Calculations at the PET-MAD-S 1.6 level in UPET were used to locate the share of In replaced by Ga at which BaNaIn3P4 (P-43m) attains a density of 3.86 g/cm³, to within 0.03 g/cm³. Runs can be carried out only at 0, 33.3, 66.7 and 100 %, with no intermediate settings.

A first calculation at 0 % gives a value of 4.00 g/cm³. With the first run placed at one end of the range of settings and its result too high, all remaining candidates lie on a single side. Among them, 33.3 % comes next, and it gives 3.88 g/cm³. Since this is within the tolerance, the search is complete after two runs.